A crystal with the target volume per atom among crystals of space group I2_12_12_1 that contain oxygen

Which of these 8 crystals of space group I2_12_12_1 that contain oxygen has a volume per atom of 9.1 Å³, within 0.3 Å³? I answered this with MACE-MPA-0 calculations in MACE, one candidate after another. Each candidate is listed with its mean atomic mass, known beforehand.

```
candidate  mean atomic mass (u)
MgZnSiO4                   26.0
MgZnGeO4                   32.3
ZnCdSeO                    68.2
BeSiCO                     16.3
InAgSeO                    79.4
LaTiNO2                    46.6
LaZrNO2                    55.2
LaHfNO2                    72.7
```

I rely on a trend seen in earlier results for crystals of space group I2_12_12_1 that contain oxygen: those with a higher mean atomic mass mostly have a larger volume per atom.

The first run, on MgZnGeO4, gives 12.6 Å³. That is too high, so I take a crystal with a lower mean atomic mass: BeSiCO, with 16.3 u. It gives 9.3 Å³. This crystal meets the target within the tolerance, and I stopped after two runs.